We want to know the biaxial strain in the (11-20) plane at which Al2SbP (R3m) has a maximum zone-centre phonon frequency without LO shift of 418.21 cm⁻¹, to within 1.00 cm⁻¹. The runs below were done with PBEsol in VASP. Keep in mind that runs exist for -2.4, -1.6, -0.8 and 0 % only.

A first calculation at 0 % yields 413.66 cm⁻¹.

The first run was made at an extreme setting, and the result was below the target. Only one side of the range is left to try. With -0.8 % the value is 420.90 cm⁻¹. The target of 418.21 cm⁻¹ lies between the results for -0.8 % and 0 %, two neighbouring settings, and neither comes close enough. The best available is -0.8 % at 420.90 cm⁻¹. Interpolating linearly between them puts the target at roughly -0.50 %.